We have 10 lead-doped crystals and want the one whose substitution energy is 1.582 eV, give or take 0.100 eV. Using r2SCAN in the unnamed code, we compute the substitution energy candidate by candidate. From earlier calculations we already know the distance to the site's neighbours of each candidate:

| candidate | crystal structure | defect | mean distance to neighbours (Å) |
|---|---|---|---|
| In2Si2O7 | Fd-3m | Pb-doped, cell of 44 atoms | 2.20 |
| Sc6In2O | Fm-3m | Pb-doped, cell of 36 atoms | 3.19 |
| Ni4Si3Ge | R3 | Pb-doped, cell of 32 atoms | 2.63 |
| GaInCuAgSe4 | I-4 | Pb-doped, cell of 32 atoms | 2.91 |
| AlGa5N6 | P3m1 | Pb-doped, cell of 48 atoms | 2.21 |
| In4Te3 | R-3m | Pb-doped, cell of 28 atoms | 3.22 |
| GaP | wurtzite | Pb-doped, cell of 36 atoms | 2.65 |
| InAgS2 | Fdd2 | Pb-doped, −1% biaxial strain in the (110) plane, cell of 32 atoms | 2.81 |
| GaInSbAs | Pmm2 | Pb-doped, cell of 32 atoms | 2.87 |
| Sc3InN | Pm-3m | Pb-doped, cell of 35 atoms | 3.17 |

Earlier results give a guide for lead-doped crystals: when the distance to the site's neighbours is larger, the substitution energy is mostly lower.

Starting with Pb-doped Sc3InN, we get 0.271 eV. Since the result is below the target, we pick Pb-doped GaInSbAs, with a smaller distance to the site's neighbours of 2.87 Å. Result: 1.046 eV. By a linear estimate, the target should sit at a distance to the site's neighbours near 2.66 Å. So we try Pb-doped GaP, whose distance to the site's neighbours of 2.65 Å is closest, and obtain 2.454 eV. A linear estimate from the last two results points to a distance to the site's neighbours of roughly 2.79 Å. The closest remaining candidate is Pb-doped InAgS2, at 2.81 Å, which gives 1.109 eV. Let's close this search. Our rule and the runs so far tell us the right crystal should sit between 2.65 Å and 2.81 Å in distance to the site's neighbours. There is no remaining candidate in that interval. Of everything we computed, Pb-doped InAgS2 came closest, with 1.109 eV.